The question was which of 10 crystals that contain magnesium had an effective hole mass of 1.966 mₑ, within 0.080 mₑ. The effective hole mass was calculated with TPSS in VASP, one candidate at a time. The calculations started from structures that had already been relaxed with r2SCAN.

The table below lists the minimum direct gap of the candidates, taken from earlier calculations.

```
candidate,minimum direct gap (eV)
Mg4SiGeO8 (P3m1),4.24
LaMgInO4 (I4mm),1.79
LaMgAlO4 (I4mm),2.90
Mg5SeS4 (Imm2),3.18
MgAg2SnS4 (I-42m),0.74
MgSiP2O8 (Amm2),3.94
Mg6Te4SeS (P3),2.28
Y2MgP2Br2 (R3m),1.39
MgZnCd2Te4 (Cm),1.31
MgZnCd2S4 (Cm),1.84
```

For crystals that contain magnesium, earlier work had found that the effective hole mass tended to be larger when the minimum direct gap was larger. This served as a guide in choosing candidates.

A first calculation, for Y2MgP2Br2, gave an effective hole mass of 1.702 mₑ.

This was too low, so a crystal with a larger minimum direct gap was taken next: LaMgInO4, whose minimum direct gap was 1.79 eV. It gave 2.006 mₑ.

This result met the target of 1.966 mₑ within the tolerance, so the crystal sought had been identified after two runs.